The density of crystals of space group Amm2 and a search for a set value

Which of 11 crystals of space group Amm2 has a density of 6.74 g/cm³, within 0.20 g/cm³? The density is calculated with LDA in SIESTA, one candidate at a time.

Known values of the mean atomic mass for the candidates are listed here.

```
candidate     mean atomic mass (u)
SiPN3                         20.2
TiNbAl4                       41.5
HgSn2PbTe3Se                 138.4
Sc2ZrRu3P3                    64.1
ScB5As6                       45.7
SnPN3                         38.3
In4AsN3                       72.0
Mg3CdO4                       31.2
GePN3                         29.1
Co3Ni3W2                      90.1
Zr3TiN2                       58.3
```

Among crystals of space group Amm2, a higher mean atomic mass mostly goes with a higher density, as earlier results show. The search uses this to pick candidates.

The calculation for ScB5As6, the first candidate, gives 4.91 g/cm³. Too low, so we move to a higher mean atomic mass. For Sc2ZrRu3P3, with 64.1 u, the result is 7.34 g/cm³. The linear estimate from the last two results places the target near a mean atomic mass of 59.6 u. The closest candidate left is Zr3TiN2 (58.3 u), which yields 6.64 g/cm³. The match is within the tolerance, so the search over crystals is complete.